The mean nearest-neighbour distance of 10 crystals that contain palladium is calculated one candidate at a time, with optB88-vdW in CP2K, until one reaches 2.8693 Å within 0.0200 Å. For all candidates the mean atomic mass is known and listed below.

| candidate | structure | mean atomic mass (u) |
|---|---|---|
| Al3Pd2 | P-3m1 | 59 |
| TiPd | R-3m | 77 |
| AuPdSi2 | Cmcm | 90 |
| PdTe | NiAs type | 117 |
| ZrPdSn | half-Heusler | 105 |
| PdTe | rock salt | 117 |
| SrPd2As2 | I4/mmm | 90 |
| CaCdPd2 | Heusler | 91 |
| Li2GaPd | F-43m | 48 |
| LuPd2Sn | Heusler | 127 |

Within crystals that contain palladium, earlier results show mean atomic mass and mean nearest-neighbour distance mostly rising together, a higher mean atomic mass with a larger mean nearest-neighbour distance. This guides the search.

For AuPdSi2, the first candidate, the mean nearest-neighbour distance is 2.5429 Å.

The value lies below the target, so LuPd2Sn is chosen for its higher mean atomic mass, 127 u. It yields 2.9233 Å.

This is too high, so the next candidate has a lower mean atomic mass: PdTe (NiAs type), with 117 u. It gives 2.8581 Å.

That is close enough to the target, and this crystal is the one looked for.